Screening crystals that contain aluminium by minimum direct gap

We look for a crystal among 12 crystals that contain aluminium whose minimum direct gap is 4.822 eV, within 0.200 eV. The minimum direct gap is calculated with rSCAN, using VASP 6.6.1, for one candidate after the other. Note the two steps: the structures were relaxed with r2SCAN, and the properties were calculated afterwards with a different method.

Here are the candidates with their mean atomic mass, which is known in advance.

```
candidate         mean atomic mass (u)
AlN (wurtzite)                      20
AlGaInAs3 (P3m1)                    73
Al5InN6 (Cm)                        28
AlGa2InP4 (Cm)                      51
YSc4AlN6 (Cm)                       32
Al2SiO5 (Pnma)                      20
Y3Sc2AlN6 (Cm)                      39
AlIn5N6 (R3)                        57
AlBN2 (R3m)                         16
AlGa2As2P (Imm2)                    58
Al2Ga2InN5 (R3m)                    38
SrTiAl2O6 (R32)                     29
```

In earlier results for crystals that contain aluminium, the mean atomic mass and the minimum direct gap mostly move in opposite directions, so a higher mean atomic mass points to a smaller minimum direct gap. This guides the choice.

The first candidate is AlGaInAs3, with a minimum direct gap of 0.591 eV.

The value lies below the target. We therefore choose a crystal with a lower mean atomic mass, namely SrTiAl2O6 (29 u), which gives 2.141 eV.

Too low. The next choice is AlBN2, with a lower mean atomic mass of 16 u, and it yields 4.630 eV.

The search ends here, as this crystal matches what we were looking for.